# Which of the crystals of four elements meets the effective electron mass requirement

The goal is an effective electron mass of 0.41 mₑ, within 0.01 mₑ, and the candidates are 11 crystals of four elements. Calculations with PBE in FLEUR are done for one candidate at a time. Before these calculations, the structures were relaxed with PBEsol. From earlier calculations, the minimum direct gap is already known for each candidate. The values are as follows.

```
candidate   structure  minimum direct gap (eV)
Y3Sc2GaN6        P3m1                      0.9
Mg2ZnCdO4        P3m1                      1.0
Y2ScInN4           Cm                      1.4
YScAl2N4         Pmm2                      0.9
Li2ScInO4       P-3m1                      2.5
SrAlGeH          P3m1                      1.3
K2Ag2TeSe        P4mm                      0.6
SrSn2PbO6      P4/mmm                      2.4
Ca2HfPbO6        I4/m                      2.4
NaBiTeSe         P3m1                      0.8
ZnCd2Te2Se       P3m1                      0.4
```

For crystals of four elements, earlier results indicate that the effective electron mass is mostly larger where the minimum direct gap is larger. The choice of candidates follows this trend. Starting with YScAl2N4, the calculated effective electron mass is 0.35 mₑ. That is too low. A candidate with a larger minimum direct gap is needed, so SrAlGeH (1.3 eV) comes next and gives 0.23 mₑ. With SrAlGeH, the value moved away from the target despite the rule of thumb, so the minimum direct gap is not the whole story. The search carries on from here. Since the value is too low, the next choice is Li2ScInO4, with a larger minimum direct gap of 2.5 eV. The result is 0.41 mₑ. Li2ScInO4 meets the target with 0.41 mₑ, after three runs.